Using GPAW 26.7.0 with PBEsol, I determine at which pressure the volume per atom of HfVSiC (R3m) is 12.2 Å³, to within 0.1 Å³. My calculations are restricted to the settings 0, 5, 10 and 20 GPa, so I cannot evaluate any value in between.

At 10 GPa, the first calculation yields 12.7 Å³.

So far the value is too high. It is known that pressure lowers the volume per atom. I therefore choose 20 GPa as the next setting and obtain 12.2 Å³.

The run at 20 GPa, with 12.2 Å³, meets the target of 12.2 Å³. The search is finished after two runs.